Biaxial strain in the (10-10) plane needed for a given band gap in Cs3AgO (P6_3/mmc)

The question here is at which biaxial strain in the (10-10) plane the band gap of Cs3AgO (P6_3/mmc) reaches 1.41 eV, within 0.01 eV. It is answered with PBEsol calculations in VASP 6.6.1. For this question the available runs cover -3, -2, -1 and 0 % only.

The first run, at 0 %, gives 1.48 eV. Too high at the extreme setting, so the next run moves inward. At -1 % the result is 1.44 eV. A linear estimate from the last two results puts the target near -1.8 %, so the next run is at -2 %, the closest setting available, and gives 1.41 eV. With this the result falls inside the tolerance, so no further runs are needed.